Locating a wanted transverse speed of sound among crystals that contain phosphorus

The task in this entry is to find, among 10 crystals that contain phosphorus, one whose transverse speed of sound is 2.950 km/s within 0.090 km/s. Each candidate is calculated separately with LDA in GPAW. The table below gives the known mean atomic mass of all candidates.

| candidate | structure | mean atomic mass (u) |
|---|---|---|
| Al2BAs2P | I-4m2 | 40.9 |
| Na3PSe4 | I-43m | 52.0 |
| Ca3PN | Pm-3m | 33.0 |
| Y4AsPS3 | P-6m2 | 62.0 |
| AlIn2As2P | Cm | 72.9 |
| InBP2 | P-4m2 | 46.9 |
| In2AsP | P-4m2 | 83.9 |
| AlGaAsP | I2_12_12_1 | 50.7 |
| AlBP2 | R3m | 24.9 |
| Al2AsP | P-4m2 | 40.0 |

Among crystals that contain phosphorus, a higher mean atomic mass has mostly gone with a lower transverse speed of sound in earlier results. I let this guide which candidate to try.

1. For Na3PSe4, the first candidate, the result is 1.466 km/s.
2. That is too low, so I turn to a crystal with a lower mean atomic mass: AlBP2, whose mean atomic mass is 24.9 u. It gives 5.282 km/s.
3. From the last two results, a straight line points to a mean atomic mass of about 41.5 u. I take Al2BAs2P, whose mean atomic mass of 40.9 u is the closest remaining, and get 3.894 km/s.
4. A straight line through the last two results puts the target at a mean atomic mass of about 51.8 u. Of the candidates left, AlGaAsP comes nearest with 50.7 u, and it gives 3.408 km/s.

The search ends without a match. From the results so far and the rule that guided the search, the wanted crystal should have a mean atomic mass between 50.7 u and 52.0 u, but none of the untried candidates falls in that range. The closest result was that of AlGaAsP, at 3.408 km/s.